At which biaxial strain in the (010) plane does the density of TiVGa5 (Pmc2_1) reach 6.38 g/cm³, within 0.01 g/cm³? Calculations with PBE in VASP answer this. The accessible settings are limited to -1, 0, +1 and +2 %.

A first run at 0 % yields 6.57 g/cm³.
So far the value is too high, and stretching a crystal usually lowers its density. This points to +1 %, which gives 6.47 g/cm³.
A linear estimate from the last two runs puts the target near +1.9 %. The closest setting available is +2 %, which gives 6.38 g/cm³.
This meets the target within the tolerance, and no further runs are needed.